We sought which of 13 crystals of space group I-4m2 has a minimum direct gap of 2.3 eV, within 0.1 eV, calculating the minimum direct gap one candidate at a time with revTPSS in VASP. The geometries were taken from earlier relaxations performed with r2SCAN. The previously known mean atomic masses of the candidates are collected in the following table.

| candidate | mean atomic mass (u) |
|---|---|
| Ga3SbAs2 | 80 |
| Mg5Se2S3 | 38 |
| AlIn2SbP2 | 73 |
| ScNbO4 | 34 |
| NbAlSiGeO8 | 29 |
| ScNbSiGeO8 | 31 |
| Zn5TeSe4 | 77 |
| B7P2N5 | 15 |
| Cd5Se2S3 | 82 |
| NbAlO4 | 31 |
| YNbO4 | 41 |
| LuSc2AlN4 | 43 |
| Sc2AlInN4 | 36 |

Earlier results for crystals of space group I-4m2 show that those with a higher mean atomic mass mostly have a smaller minimum direct gap. This guides the choice among the candidates. Calculated first, NbAlSiGeO8 has a minimum direct gap of 3.8 eV. The value lies above the target, and the next candidate, LuSc2AlN4, has a higher mean atomic mass of 43 u. It yields 0.3 eV. Being too low, this led us to a candidate with a lower mean atomic mass, namely ScNbSiGeO8 (31 u), for which the calculation gives 3.4 eV. With the result above the target, we turned to YNbO4, whose mean atomic mass of 41 u is higher, and found 2.3 eV. The search therefore ends with this crystal, which is the one that was sought.